The strain along [010] under uniaxial stress needed for a given volume per atom of CoGe2 (Cmce)

Calculations with PET-MAD-S 1.6 in UPET 0.3.1 are used to find at which strain along [010] under uniaxial stress the volume per atom of CoGe2 (Cmce) equals 13.995 Å³, within 0.006 Å³. Calculations are available only at -1, -0.5, 0, +0.5 and +1 %.

The calculation at +1 %, the first in the series, gives 14.093 Å³. The value found up to this point is too high. Stretching a crystal usually gives it more volume, so the search moves to +0.5 %, where the result is 14.060 Å³. A linear estimate from the two latest runs gives about -0.48 %. Running at -0.5 %, the closest available setting, yields 13.996 Å³. This meets the target of 13.995 Å³ within the tolerance, which ends the search.